This entry records the search for a crystal, among 12 crystals of space group P-6m2, with a net spin moment per atom of 0.21 μB, within 0.01 μB. The net spin moment per atom is calculated with LDA in FLEUR, one candidate at a time. The calculations start from structures that had already been relaxed at the rev-vdW-DF2 level.

Earlier calculations provide the density of states near the Fermi level for every candidate, as given in the following table.

<table>
<tr><th>candidate</th><th>DOS within 0.2 eV of the Fermi level (states/eV per atom)</th></tr>
<tr><td>VReSe4</td><td>0.939</td></tr>
<tr><td>MoSbF</td><td>0.856</td></tr>
<tr><td>MoBiF</td><td>0.810</td></tr>
<tr><td>NbFeSe4</td><td>0.732</td></tr>
<tr><td>VMoSe2S2</td><td>0.661</td></tr>
<tr><td>VMoS4</td><td>0.540</td></tr>
<tr><td>ReSnTe2S2</td><td>0.552</td></tr>
<tr><td>TiReTe4</td><td>0.715</td></tr>
<tr><td>CrPCl</td><td>0.801</td></tr>
<tr><td>VWSe4</td><td>0.443</td></tr>
<tr><td>NbFeTe2S2</td><td>1.102</td></tr>
<tr><td>FeSbTe2S2</td><td>0.684</td></tr>
</table>

The search is guided by earlier results for crystals of space group P-6m2: in these, a higher density of states near the Fermi level is mostly accompanied by a larger net spin moment per atom.

Calculated first, VMoSe2S2 gives a net spin moment per atom of 0.00 μB. This lies below the target. With its higher density of states near the Fermi level of 0.856 states/eV per atom, MoSbF is calculated next and gives 0.32 μB. A straight line through the last two results puts the target at a density of states near the Fermi level of about 0.789 states/eV per atom. Among the remaining candidates, CrPCl comes nearest, with 0.801 states/eV per atom, and it gives 0.75 μB. Contrary to expectation, CrPCl gives a value further from the target. The density of states near the Fermi level is evidently not the only factor, and the search proceeds. With the value too high, FeSbTe2S2 is chosen next for its lower density of states near the Fermi level of 0.684 states/eV per atom. The calculation returns 0.21 μB. This crystal therefore meets the target of 0.21 μB within the tolerance and is the one sought.